Using PBEsol in VASP, we will search for the pressure at which the lattice parameter c of YTaO4 (P-4m2) comes to 5.2867 Å, allowing a deviation of 0.0040 Å. Before you choose, check which settings are available. The calculations exist only for 0, 1.5, 3, 4.5 and 6 GPa.

As a first run, we take 4.5 GPa. This gives 5.2760 Å. So far the value is too low. Since pressure usually shortens the lattice parameters, the next setting should lie on the side this points to, so we try 3 GPa. It gives 5.2948 Å. Here no available setting hits the target. Between 3 GPa and 4.5 GPa, two neighbours, the results fall on either side of 5.2867 Å, and both miss the tolerance. The nearest result comes from 3 GPa: 5.2948 Å. A straight-line estimate puts the target at about 3.6 GPa.